Which of 11 crystals that contain lithium has a bulk modulus of 32 GPa, within 2 GPa? The bulk modulus is calculated for one candidate at a time with PET-MAD-S 1.6 in UPET 0.3.1.

The table lists the volume per atom of each candidate as obtained in earlier calculations.

| candidate | structure | volume per atom (Å³) |
|---|---|---|
| Na2LiSc3N3Cl3 | Cm | 15.5 |
| Li4Ge2Se5S | P1 | 23.1 |
| NaLiGa2Te4 | I-4 | 32.2 |
| LiMg7 | Im-3m | 22.0 |
| Li2In2SeS3 | C2 | 23.6 |
| Li3Zn | Fm-3m | 16.2 |
| SrLi4Se2Cl2 | P4/mmm | 24.0 |
| Li2HgSiTeSe3 | Cm | 25.6 |
| LiCdCu2 | P6_3/mmc | 14.8 |
| NaLi2F3 | P2/m | 9.6 |
| Li4AgAuSb2 | P-4m2 | 17.9 |

The choice is guided by earlier results for crystals that contain lithium, in which the bulk modulus is mostly lower where the volume per atom is larger.

1. Starting with Li2In2SeS3, the result is 39 GPa.
2. To lower the result, Li2HgSiTeSe3, with a larger volume per atom of 25.6 Å³, is calculated next: 34 GPa.

This crystal meets the criterion, and the search concludes after two runs.